Finding the biaxial strain in the (001) plane that gives Cs2ZnS2 (Ibam) a chosen band gap

Our target is a band gap of 2.550 eV for Cs2ZnS2 (Ibam), within 0.010 eV. We vary the biaxial strain in the (001) plane and calculate each setting with LDA in Quantum ESPRESSO 7.5. The answer has to come from a fixed set of settings, because runs are possible only at 0, +1.5, +3 and +4.5 %.

We begin at 0 %, which gives 2.734 eV. Our first choice is the setting at one end of the range, and the result is too high. Only one side is left to search. We continue with +1.5 %, which gives 2.645 eV. The last two runs, joined by a straight line, put the target at about +3.1 %. We take +3 % as the nearest setting and find 2.549 eV. We are now within the tolerance, so no further run is needed. The search takes three runs in total.